Search for a target c-axis lattice thermal conductivity at 300 K among crystals that contain aluminium

This section searches 11 crystals that contain aluminium for one whose c-axis lattice thermal conductivity at 300 K is 40.33 W/(m K), within 3.00 W/(m K). Each candidate is calculated separately with PBEsol in VASP.

The transverse speed of sound of each candidate, known from earlier calculations, is listed in the following table.

| candidate | structure | transverse speed of sound (km/s) |
|---|---|---|
| ScAl2GaN4 | P-42m | 4.38 |
| MgAl2GeN4 | I-4 | 5.11 |
| GaAl3N4 | P-4m2 | 5.36 |
| GaAl3N4 | I-42m | 5.37 |
| Al3SbAsP | P3m1 | 3.20 |
| AlGa2In2Sb5 | I-4m2 | 2.17 |
| Al3GaIn2Sb6 | P3m1 | 2.23 |
| Al4AsP3 | R3m | 4.03 |
| Al3AsP2 | P-4m2 | 3.92 |
| AlGa2P3 | P3m1 | 3.77 |
| CsAlC2O6 | R-3 | 3.02 |

For crystals that contain aluminium, a higher transverse speed of sound has in earlier results usually been accompanied by a higher c-axis lattice thermal conductivity at 300 K. The next candidate was selected accordingly. For the first candidate, ScAl2GaN4, the c-axis lattice thermal conductivity at 300 K comes out as 61.32 W/(m K). The value exceeds the target. The next candidate therefore has a lower transverse speed of sound: AlGa2P3, at 3.77 km/s, which gives 40.08 W/(m K). Its value lies within the tolerance, and it is thus the crystal sought.